Setting the band gap of KTaO3 (cubic perovskite) by biaxial strain in the (001) plane

The goal is the biaxial strain in the (001) plane at which KTaO3 (cubic perovskite) has a band gap of 4.62 eV, to within 0.01 eV. Each run uses PBE0@PBE in GPAW 26.7.0. All crystal structures had been relaxed with PBEsol before these calculations. Only -1.6, -0.8, 0, +0.8 and +1.6 % are open to calculation.

At −0.8 %, the result is 4.60 eV. The value is too low. One run cannot tell the direction. We try 0 % next and get 4.58 eV.

A straight line through the last two results points to −1.60 %. The nearest setting we can use is −1.6 %. It gives 4.62 eV. This meets the target, 4.62 eV, within the tolerance. The search took three runs.